Which of 14 crystals of space group R3m that contain sulfur has a Debye temperature of 207 K, within 8 K? The Debye temperature is calculated with PET-MAD-S 1.6 in UPET, one candidate at a time.

Known for all candidates is the mean atomic mass, listed here:

| candidate | mean atomic mass (u) |
|---|---|
| Zr4Te3SeS4 | 79.58 |
| Cd5TeS4 | 81.79 |
| ZnAlInS4 | 47.92 |
| Ge4SeS7 | 49.49 |
| InCuSeS | 72.35 |
| CdPbSeS | 107.66 |
| Hg5SeS4 | 121.02 |
| Zn5Te4S | 86.94 |
| Mg3Cd5SeS7 | 58.65 |
| Sn4Te3SeS4 | 88.74 |
| Zn5Cd2S7 | 55.44 |
| CuAg3Ge4P4S4 | 58.11 |
| Al2CS | 24.51 |
| Hg5Se2S3 | 125.71 |

For crystals of space group R3m that contain sulfur, earlier results show that the Debye temperature is mostly lower when the mean atomic mass is higher, so the next candidate is chosen with that in mind.

The first calculation, for Al2CS, gives 670 K. That is too high, so a crystal with a higher mean atomic mass comes next: Hg5Se2S3, with 125.71 u. It gives 144 K. Linear estimate from the last two results: a mean atomic mass of about 113.59 u. The closest remaining candidate is CdPbSeS, at 107.66 u, giving 206 K. It is therefore the crystal that was sought, and no further candidates need checking.